## Biaxial strain in the (001) plane required for a target band gap in Al3BN4 (P-43m)

Calculations with PBE, carried out in Quantum ESPRESSO, were used to determine the biaxial strain in the (001) plane at which the band gap of Al3BN4 (P-43m) equals 2.98 eV within 0.02 eV. All calculations start from structures previously relaxed with PBEsol. The search is restricted to the computed settings, namely 0, +1.2, +2.4 and +3.6 %.

At 0 %, the initial calculation yields 3.37 eV.

A value that is too high at the outermost setting leaves only one direction open. This was the outcome of the first run, and the search continued with +2.4 %, which gave 3.08 eV.

A straight line through the last two runs reaches the target at about +3.2 %. The nearest available setting is +3.6 %, which gives 2.97 eV.

This meets the target: at +3.6 %, the value is 2.97 eV.